# Pressure required for a given band gap of HgCdTe2 (P3m1)

This section determines the pressure required for HgCdTe2 (P3m1) to reach a band gap of 0.50 eV within 0.01 eV. All runs were performed in PySCF at the HSE06 level. Prior to these calculations, the structures had been relaxed using PBEsol. Only the settings 0, 1, 2 and 4 GPa can be used for the runs.

At 0 GPa, the first calculation yielded 0.38 eV. A value that was too low was obtained with the first run, which used an extreme setting. Settings on one side only are left to be tried. 2 GPa was run next and yielded 0.50 eV. This is within the tolerance of the target, and the search was ended after two runs.